Among 15 crystals of space group P2/m, which one comes to a mean nearest-neighbour distance of 2.37 Å, within 0.03 Å? To find out, r2SCAN calculations are run in GPAW, one crystal at a time. We already have the mean atomic mass for all candidates, as listed here.

| candidate | mean atomic mass (u) |
|---|---|
| TaNbO5 | 51 |
| Al6Cu2Rh | 44 |
| InCdS2Cl | 65 |
| GaCdS2Cl | 56 |
| W3MoSi8 | 73 |
| Al5Cd3 | 59 |
| AlCdS2Cl | 48 |
| InCuAu2Sn4 | 131 |
| InAu2PdSn4 | 136 |
| LaYCu2O4 | 52 |
| VWCN | 65 |
| Si3Ge | 39 |
| NbW3Si8 | 72 |
| Co2CuPtO4 | 55 |
| CoNiRu2Si8 | 45 |

For crystals of space group P2/m, earlier results suggest that mean atomic mass and mean nearest-neighbour distance rise together: a higher mean atomic mass usually means a larger mean nearest-neighbour distance. This is how the candidates are chosen.

1. The first candidate is Al5Cd3, with a mean nearest-neighbour distance of 2.84 Å.
2. The result is too high. We move to a crystal with a lower mean atomic mass, Al6Cu2Rh (44 u), which gives 2.51 Å.
3. Since the value lies above the target, we take Si3Ge, whose mean atomic mass is lower at 39 u. Its result is 2.37 Å.

After three runs, Si3Ge meets the target of 2.37 Å with 2.37 Å.